Question: at which biaxial strain in the (001) plane does the in-plane stress of AlGaIn2N4 (Pc) reach -6.24 GPa, within 0.60 GPa? The answer is obtained from PBEsol calculations in VASP. Calculations are available only at -1.6, -0.8, +0.8 and +1.6 %.

The first run, at +1.6 %, gives 5.43 GPa. The result is too high. The next setting, +0.8 %, was taken on the side indicated by the fact that more stretching needs more tensile stress. It gave 2.80 GPa. By a linear estimate from the two latest runs, the target lies at about -1.95 %. The run is made at -1.6 %, the nearest possible setting, and gives -5.99 GPa. The deviation from the target -6.24 GPa is within the tolerance, so the search stops here.